Here we go through 10 crystals of space group P4/mmm, calculating the net spin moment per atom of one at a time with PBE in the unnamed plane-wave code, until one reaches 1.09 μB within 0.04 μB.

Earlier calculations give the density of states near the Fermi level for every candidate, as listed here.

| candidate | DOS within 0.2 eV of the Fermi level (states/eV per atom) |
|---|---|
| Ca2RuSnO6 | 0.3 |
| RuSnPb2O6 | 0.3 |
| KGdRu2S6 | 0.9 |
| Ba2RuSnO6 | 0.3 |
| Sr2RuSnO6 | 0.3 |
| Ru2SnPbO6 | 0.5 |
| La2ScFeO6 | 0.4 |
| ZrTi2PbO6 | 0.6 |
| FeCoNi6 | 1.3 |
| Fe7CoN2 | 1.0 |

Earlier results for crystals of space group P4/mmm show that those with a higher density of states near the Fermi level mostly have a larger net spin moment per atom. This guides the choice of candidates.

First we calculate ZrTi2PbO6 and obtain 0.14 μB. Too low, so we pick a higher density of states near the Fermi level. For FeCoNi6, with 1.3 states/eV per atom, we get 1.06 μB. The search ends here, since this crystal is the one sought.